Finding the biaxial strain in the (001) plane that gives Si5GeN8 (Pm) a set band gap

For Si5GeN8 (Pm), we search for the biaxial strain in the (001) plane that brings the band gap to 3.43 eV. A result within 0.05 eV counts as a match. The method is GFN1-xTB, and the program is tblite. The runs are limited to 0, +1.5, +3 and +4.5 %.

At 0 %, the first run gives 3.91 eV. The search started at one end of the range, and the result was too high. That leaves only the settings on one side. I chose +1.5 % for the next run. The result was 3.75 eV.

A straight line through the last two runs reaches the target at about +4.5 %. The nearest setting we can use is +4.5 %. It gives 3.28 eV. The last two runs give a linear estimate of about +3.5 %. The nearest available setting is +3 %. It gives 3.54 eV. Between +3 % and +4.5 % there is no other setting. The target of 3.43 eV lies between their results, but neither is within the tolerance. The closest is +3 %, with 3.54 eV. A linear estimate gives about +3.6 %.

Table of all runs, in the order they were carried out:

```
strain (%)  band gap (eV)
0                    3.91
1.5                  3.75
4.5                  3.28
3                    3.54
```